**Finding the biaxial strain in the (001) plane that gives TiMoSi3Ge (C2) a chosen volume per atom**

Our question: at what biaxial strain in the (001) plane does the volume per atom of TiMoSi3Ge (C2) reach 13.619 Å³, within 0.020 Å³? We answer it with PET-MAD-S 1.6 calculations in UPET 0.3.1. We can only run the calculation at a fixed set of settings. These are -2.25, -1.5, -0.75 and 0 %.

First try: 0 %. This gives 13.916 Å³. We are too high at the moment. Recall that stretching a crystal usually gives it more volume. This points us to −0.75 %, which gives 13.766 Å³. A linear estimate gives about −1.48 %. We pick −1.5 %, the closest available setting. The run gives 13.617 Å³. The result lies within the tolerance. The search is over after three runs.